# Choice of share of Ag replaced by Na for a required effective electron mass in AgBr (rock salt)

Task: find the share of Ag replaced by Na at which the effective electron mass of AgBr (rock salt) reaches 0.22 mₑ, within 0.01 mₑ. Calculations use AM05 in SIESTA. Before these calculations, the structures were relaxed with PBEsol. We can run at 0, 50, 75 and 100 % and at no other setting.

First run, at 100 %: 0.32 mₑ.

Too high on the first run, which used an end setting. The remaining settings all lie on one side. Next: 50 %. Result: 0.22 mₑ.

The target was 0.22 mₑ. This result is within the tolerance, so the search stops.